The question was which of 15 films that contain copper has a work function of 4.420 eV, to within 0.040 eV. I calculated the work function for one candidate at a time with PBEsol in GPAW.

The candidates' mean nearest-neighbour distances, from calculations done earlier, are set out in this table:

| candidate | crystal structure | film | mean nearest-neighbour distance (Å) |
|---|---|---|---|
| Ca2Cu(010) | Pnma | 4.1 Å | 2.67 |
| Al6CuRu2(100) | C2/m | 16.7 Å | 2.57 |
| CeCu2Si2(100) | I4/mmm | 6.0 Å | 2.48 |
| Li2AlCuAs2(11-20) | R3m | 6.2 Å | 2.45 |
| AlCuAg(11-20) | P3m1 | 7.0 Å | 2.53 |
| Al2CoCu3(11-20) | R-3m | 5.8 Å | 2.33 |
| CuSnO2(100) | P4/nmm | 3.8 Å | 2.00 |
| CoCu2(001) | I4/mmm | 11.0 Å | 2.46 |
| ScCu(010) | Cmcm | 19.8 Å | 2.65 |
| Al4CuRu(100) | P2_1/m | 4.1 Å | 2.44 |
| CuAuSn2(10-10) | P-3m1 | 14.7 Å | 2.64 |
| MnCu2Sn(100) | Ama2 | 4.3 Å | 2.58 |
| HfCu(110) | CsCl type | 6.8 Å | 2.72 |
| ZnCu5(10-10) | P-3m1 | 8.8 Å | 2.48 |
| Al3CuAg(11-20) | P3m1 | 8.4 Å | 2.53 |

I chose candidates with one trend in mind: in earlier results for films that contain copper, those with a larger mean nearest-neighbour distance tend to have a smaller work function. For CoCu2(001), the first candidate, the work function came out as 4.711 eV. With the result too high, I turned to MnCu2Sn(100), which has a larger mean nearest-neighbour distance (2.58 Å), and obtained 4.448 eV. This crystal fits the target, so no further candidates needed checking.